## Finding the strain along [11-20] under uniaxial stress that gives PtTeSe (P3m1) a target density

We look for the strain along [11-20] under uniaxial stress at which PtTeSe (P3m1) has a density of 10.181 g/cm³, within 0.005 g/cm³, using PBEsol calculations in VASP. Calculations are available only at the following settings: -2.4, -1.2, 0, +1.2 and +2.4 %.

The first run, at +2.4 %, gives 10.127 g/cm³.

So far the result is too low. It is known that stretching a crystal usually lowers its density. The search therefore continues with 0 % and obtains 10.183 g/cm³. After two runs, the setting 0 % gives 10.183 g/cm³ and meets the target of 10.181 g/cm³.